The target is a minimum direct gap of 1.3 eV, with a tolerance of 0.1 eV. There are 11 crystals that contain barium to choose from. We calculate them one at a time, with G0W0@LDA in ABINIT. The structures used here were not relaxed with the same method. They were relaxed beforehand with LDA. The mean atomic mass does not need to be calculated. The table below gives it for every candidate.

```
candidate                  mean atomic mass (u)
BaTiO3 (P4mm)                                47
CsBa2PCl2 (P-6m2)                            85
CsBa2PBr2 (P-6m2)                           100
CsBa2PI2 (P-6m2)                            115
BaZrO3 (cubic perovskite)                    55
BaTiO3 (R3m)                                 47
BaMg2Bi2 (P-3m1)                            121
BaHI (P4/nmm)                                88
BaTiO3 (cubic perovskite)                    47
BaCaCl2F2 (P4mm)                             48
BaTiO3 (Amm2)                                47
```

We can use earlier results for crystals that contain barium. In these, a higher mean atomic mass usually comes with a smaller minimum direct gap. So the mean atomic mass helps us choose. Our first choice is BaTiO3 (P4mm). For it we obtain 3.7 eV. The result is above what we want. We turn to BaHI, which has a higher mean atomic mass of 88 u. Its calculation gives 3.8 eV. This step did not help. The result for BaHI went the wrong way. The mean atomic mass is only a rough guide. So we keep searching. To bring the value down toward the target, we take BaMg2Bi2, with a higher mean atomic mass of 121 u. Its result is 1.2 eV. This is the crystal we were looking for. The search stops here.